**Search over share of Pt replaced by Pd for a target formation energy of CoNiPt2 (Cmmm)**

Calculations with PBEsol in the unnamed plane-wave code were used to find the share of Pt replaced by Pd giving CoNiPt2 (Cmmm) a formation energy of -0.053 eV/atom, within 0.007 eV/atom. The set of settings was fixed in advance at 0, 25, 50, 75 and 100 %, so runs could be made at these values only.

A first run at 50 % gave -0.019 eV/atom. The result exceeded the target, but a single run gave no direction. A second run at 25 % gave -0.050 eV/atom. The result fell within the tolerance, and no further runs were needed.